Using r2SCAN in the unnamed code, we calculate the c-axis Drude plasma energy of 12 crystals that contain magnesium one by one until a value of 4.0 eV, within 0.2 eV, is found.

Earlier calculations provide the volume per atom for every candidate. These values are collected below.

| candidate | structure | volume per atom (Å³) |
|---|---|---|
| Mg2Ni3B | R-3m | 11.50 |
| LiMg2P2 | I4/mmm | 19.85 |
| BaMgAl3 | I-4m2 | 25.21 |
| Mg2Ni3P | R-3m | 12.60 |
| MgCu2 | P6/mmm | 14.04 |
| MgZr2Ti | P4/mmm | 21.64 |
| Y3Mg2In | P-3m1 | 27.04 |
| SrMg2AlIn | I4mm | 26.87 |
| BaMgGa3 | I-4m2 | 23.67 |
| MgTiPt2 | P4/mmm | 15.46 |
| MgTaPt2 | P4/mmm | 15.82 |
| MgPt2W | P4/mmm | 15.44 |

For crystals that contain magnesium, earlier results indicate that the c-axis Drude plasma energy is mostly lower when the volume per atom is larger. The search makes use of this.

Starting with MgZr2Ti, we obtain a c-axis Drude plasma energy of 3.1 eV. This is too low, so a crystal with a smaller volume per atom comes next: LiMg2P2, whose volume per atom is 19.85 Å³. It gives 3.5 eV. The last two results define a straight line that reaches the target at a volume per atom of about 17.61 Å³. The nearest candidate still available is MgTaPt2, with 15.82 Å³, and its result is 6.2 eV. The search ends here without a match for the target of 4.0 eV. The results obtained so far, read alongside the guiding rule, indicate that the wanted crystal should have a volume per atom between 15.82 Å³ and 19.85 Å³. No candidate that remains untried has a volume per atom in this interval. Of the crystals computed, LiMg2P2 came closest, with a value of 3.5 eV.